### Search over biaxial strain in the (0001) plane for a target maximum zone-centre phonon frequency without LO shift of TiAs (NiAs type)

For TiAs (NiAs type), the biaxial strain in the (0001) plane was sought at which the maximum zone-centre phonon frequency without LO shift equalled 276.65 cm⁻¹ to within 0.70 cm⁻¹. The maximum zone-centre phonon frequency without LO shift was calculated with PBEsol using VASP. No settings other than -0.8, 0, +0.8 and +1.6 % could be used for the runs.

Starting at 0 %, the calculation gave a value of 281.81 cm⁻¹.
Being too high, the result called for a second run, since one run alone did not indicate the direction. At +1.6 %, the value was 272.98 cm⁻¹.
The last two results, joined by a straight line, pointed to roughly +0.93 %. Since +0.8 % was the nearest available setting, the run was made there, giving 276.98 cm⁻¹.
This value satisfied the tolerance set for the target, and the search finished after three runs in total.